# Which pressure gives the wanted lattice parameter c for Zr2Ni (I4/mcm)

To find the pressure that gives Zr2Ni (I4/mcm) a lattice parameter c of 5.053 Å (within 0.004 Å), I ran the unnamed code with PBEsol at several settings. We can only run it at 0, 1.5, 3 and 6 GPa.

I started at 0 GPa. That gave 5.145 Å. We are too high at this point. It is known that pressure usually shortens the lattice parameters. That points to 3 GPa, which gives 5.097 Å.

From the last two runs, a linear estimate gives roughly 5.8 GPa. So I ran 6 GPa, the nearest setting. That gave 5.055 Å. This lies within the tolerance of the target. The search took three runs.